Calculations with PBEsol in GPAW are used to find the pressure at which the change in volume per atom of CdHgPBr (Pmm2) comes to -12.395 %, within 0.600 %. The available runs cover 2, 4, 6 and 8 GPa and nothing in between.

At 8 GPa, the first calculation yields -17.237 %. The search began at one boundary of the settings, where the value proved too low. Moving to the only side left, it tries 4 GPa and finds -8.884 %. Drawing a straight line through the last two points puts the target near 5.7 GPa. The closest setting we can use is 6 GPa, and it yields -12.520 %. This lies close enough to the target to end the search.